**A screen of crystals that contain nitrogen for a target quasiparticle mass enhancement**

Using PBEsol+DMFT in w2dynamics, we went through 9 crystals that contain nitrogen one candidate at a time, looking for one with a quasiparticle mass enhancement of 1.131, within 0.007. The geometries used throughout were relaxed beforehand with r2SCAN, a different method from the one used for the properties. DMFT describes the paramagnet at 600 K.

We start from the maximum lasting d-shell moment values of the candidates, which earlier calculations have already provided.

```
candidate,structure,max. lasting moment of a d shell (μB)
V2W3N5,P-6m2,0.156
Zr2V2C3N,R-3m,0.334
Nb2Mo2CN3,P3m1,0.069
HfCuN2,I4_1/amd,0.022
TiN,NiAs type,0.093
ZrHf2NbN4,P4/mmm,0.128
ZrTi2N3,I4/mmm,0.092
ZrMo2CN2,Imm2,0.162
Ta4Cr3RuN4,I4mm,0.304
```

In earlier results for crystals that contain nitrogen, candidates with a larger maximum lasting d-shell moment mostly also had a larger quasiparticle mass enhancement, so we let the maximum lasting d-shell moment steer the search.

First in line is ZrHf2NbN4. Its quasiparticle mass enhancement is 1.061. Since the value is too low, the next candidate should have a larger maximum lasting d-shell moment. We chose ZrMo2CN2, with 0.162 μB, and found 1.164. From a linear estimate based on the last two results, the target corresponds to a maximum lasting d-shell moment near 0.151 μB. The closest remaining candidate is V2W3N5 (0.156 μB), which yields 1.144. Our results, together with the rule that guided the search, narrow the maximum lasting d-shell moment of the wanted crystal to a window from 0.128 μB to 0.156 μB. No untried candidate lies in that window, so the search ends here after three runs. The closest result was 1.144 for V2W3N5.